The goal is a band gap of 0.827 eV for InCdAgSe3 (Cm), give or take 0.030 eV. The question is what thickness of a film with (010) faces gets there. We use vdW-DF3-opt2 calculations in Quantum ESPRESSO to find out. The crystal structures were relaxed beforehand with a different method, HSE06. Runs were possible at a fixed set of settings only. These were 4.3, 6.4, 8.5 and 10.7 Å.

A first calculation at 6.4 Å gives 1.000 eV. That is too high. One run does not show which way to go, so we try 4.3 Å. It gives 1.343 eV.

The step took us further from the target. So we turn around and try 8.5 Å. It yields 0.992 eV. The value moved toward the target but stopped short. The next run, at 10.7 Å, gives 0.842 eV. That is within the tolerance, and the search ends.